Here I determine, with PBEsol calculations in VASP, the biaxial strain in the (0001) plane at which Fe3Ni4Pt (R-3m) has a density of 10.76 g/cm³ within 0.02 g/cm³. The available settings are 0, +0.75, +1.5 and +2.25 %, and I have no runs between them.

At +1.5 %, the first result is 10.64 g/cm³.

The value so far is too low. Since stretching a crystal usually lowers its density, I moved to +0.75 %, which gave 10.76 g/cm³. With 10.76 g/cm³ at +0.75 %, the search ends after two runs.